Which of 10 crystals of space group I-42d has a lattice parameter a of 8.250 Å, within 0.100 Å? We calculate the lattice parameter a for one candidate at a time, using rMS-RPBEl in VASP 6.6.1. We already know the mean atomic mass for all candidates. The table shows these values.

| candidate | mean atomic mass (u) |
|---|---|
| AlAgSe2 | 73.20 |
| LiBS2 | 20.47 |
| AlAgS2 | 49.74 |
| AgBS2 | 45.70 |
| SiSnAs2 | 74.16 |
| CdSiAs2 | 72.58 |
| GeSn3 | 107.19 |
| AgInTe2 | 119.47 |
| Sn3Sb | 119.47 |
| InSn3 | 117.74 |

For crystals of space group I-42d, earlier results show that the mean atomic mass and the lattice parameter a mostly rise together. So a higher mean atomic mass points to a larger lattice parameter a. I chose candidates with this in mind. First we calculate AlAgSe2. It gives 6.017 Å. The value is too low, so the next crystal needs a higher mean atomic mass. We try Sn3Sb (119.47 u) and get 8.366 Å. We draw a straight line through the last two results. It meets the target at a mean atomic mass of about 117.19 u. The nearest remaining crystal is InSn3 (117.74 u). Its result is 8.310 Å. It meets the target within the tolerance. The search needed three runs to find this crystal.